**Finding a suitable effective electron mass among crystals that contain silver**

The question addressed here is which of 11 crystals that contain silver reaches an effective electron mass of 0.223 mₑ, allowing a deviation of 0.020 mₑ. Candidates were calculated singly with PBE in Quantum ESPRESSO.

For each candidate, the band gap has already been calculated. These values are collected below.

```
candidate            band gap (eV)
AgPS3 (C2/m)                 1.275
Li2AgF3 (P6_3/mcm)           1.715
In2Ag2IBr2Cl (P4mm)          1.107
Ag2HBr (P4/nmm)              1.200
CsRbInAgCl6 (F-43m)          1.005
CsAgF2 (P4/mmm)              1.555
CuAgCl2 (R3m)                0.310
Li7AgAuN3 (R3m)              0.409
Ba2LiAgF6 (Fm-3m)            2.687
AlAgO2 (R3m)                 1.048
Rb4AgCl5 (Immm)              2.785
```

Within crystals that contain silver, the band gap and the effective electron mass have mostly risen together in earlier results, those with a larger band gap having a larger effective electron mass. The next candidate is chosen accordingly. A first calculation on Ba2LiAgF6 yields 0.514 mₑ. The next candidate is CsAgF2, selected for its smaller band gap of 1.555 eV, since the previous value was too high. Its result is 0.460 mₑ. The value lies above the target. CsRbInAgCl6, whose band gap is smaller at 1.005 eV, is therefore calculated next and gives 0.274 mₑ. To lower the result, a candidate with a smaller band gap is needed. Li7AgAuN3, at 0.409 eV, gives 0.213 mₑ. Since the value is within the tolerance, this crystal is identified as the one sought, and no further candidates need to be examined.